Among 8 crystals that contain zirconium, one with a band gap of 2.11 eV, within 0.10 eV, is sought. Candidates are calculated one at a time with WC in GPAW. The calculations start from structures already relaxed with PBEsol. The known mean atomic masses of the candidates are listed below.

```
candidate,mean atomic mass (u)
ZrHfCrN3 (P3m1),60.62
ZrHfPd2Si4 (Pm),74.36
Ba2ZrHfO6 (P4/mmm),64.04
ZrGeSn2O8 (Pm),44.11
Mg2ZrTiO6 (P4/mmm),28.37
NaLaZr2O6 (Imm2),44.03
ZrTiCu (I4mm),67.55
ZrWSi (Ima2),101.05
```

Within crystals that contain zirconium, mean atomic mass and band gap mostly move in opposite directions in earlier results, with a higher mean atomic mass giving a smaller band gap. This guides which candidate comes next.

1. The first calculation, for ZrHfPd2Si4, gives 0.00 eV.
2. The result is too low. Next is NaLaZr2O6, whose mean atomic mass is lower at 44.03 u, and it gives 3.79 eV.
3. The last two results, joined by a straight line, suggest a mean atomic mass of about 57.47 u. Among the remaining crystals, ZrHfCrN3 at 60.62 u is closest. It gives 0.00 eV.
4. By a straight line through the last two results, the target lies at a mean atomic mass of roughly 51.38 u. Next is ZrGeSn2O8 (44.11 u), with a result of 1.40 eV.

The results and the rule behind the search point to a mean atomic mass between 44.03 u and 44.11 u, and none of the untried candidates lies within that range. Of the crystals computed in four runs, ZrGeSn2O8 came closest, at 1.40 eV.